I tried to identify which of 13 crystals of space group R3 has a band gap matching 3.963 eV within 0.200 eV. For this I ran rSCAN calculations in GPAW 26.7.0, one candidate at a time. All structures were taken from an earlier relaxation with PBEsol.

For every candidate the mean atomic mass was known beforehand, as shown in the table.

| candidate | mean atomic mass (u) |
|---|---|
| Na2GeTeO6 | 34.2 |
| Fe2BiSbO6 | 53.8 |
| Sc2GaInO6 | 37.0 |
| KLiBi2O6 | 56.0 |
| WSn3Pb3O12 | 71.2 |
| GaAu4Pb | 177.5 |
| ScAl2BiO6 | 40.4 |
| Lu2AlGaO6 | 54.3 |
| WGe3Pb3O12 | 64.0 |
| In3BiO6 | 64.9 |
| KLiTa2O6 | 50.4 |
| Y2GaInO6 | 45.8 |
| ScAl2InO6 | 31.0 |

Since earlier results for crystals of space group R3 show that a higher mean atomic mass mostly means a smaller band gap, I used the mean atomic mass to decide where to look next.

I started with WSn3Pb3O12, which gave 2.527 eV.

The value was too low. I therefore picked Sc2GaInO6, with a lower mean atomic mass of 37.0 u, and got 3.938 eV.

I took this crystal as the answer, having made two runs.